**On the minimum direct gap of crystals of two elements and the choice of a crystal with a set value**

To find which of 10 crystals of two elements reaches a minimum direct gap of 6.707 eV to within 0.200 eV, candidates were calculated in turn using LDA as implemented in Quantum ESPRESSO 7.5. The atomic positions and cell shapes had been optimized beforehand with PBEsol. The table below gives the known mean atomic mass of every candidate.

```json
[
  {"candidate": "LiI", "structure": "rock salt", "mean atomic mass (u)": 67},
  {"candidate": "Cs2Se3", "structure": "Cmc2_1", "mean atomic mass (u)": 101},
  {"candidate": "GeO2", "structure": "I-42d", "mean atomic mass (u)": 35},
  {"candidate": "In2O3", "structure": "R-3c", "mean atomic mass (u)": 56},
  {"candidate": "BeF2", "structure": "P6_222", "mean atomic mass (u)": 16},
  {"candidate": "Al2O3", "structure": "C2/m", "mean atomic mass (u)": 20},
  {"candidate": "Sr2Si", "structure": "Pnma", "mean atomic mass (u)": 68},
  {"candidate": "WO3", "structure": "P4/ncc", "mean atomic mass (u)": 58},
  {"candidate": "SbO2", "structure": "C2/c", "mean atomic mass (u)": 51},
  {"candidate": "MgF2", "structure": "rutile", "mean atomic mass (u)": 21}
]
```

Earlier results for crystals of two elements show that those with a higher mean atomic mass mostly have a smaller minimum direct gap, and this trend guided the choice.

For Sr2Si, the first crystal calculated, the minimum direct gap is 0.217 eV. As the value is below the target, BeF2 is chosen next for its lower mean atomic mass of 16 u, and it gives 7.896 eV. A straight line through the last two results puts the target at a mean atomic mass of about 24 u. Of the remaining candidates, MgF2 comes closest with 21 u, and it gives 6.754 eV. This crystal is therefore the one that was sought, and the search ended there.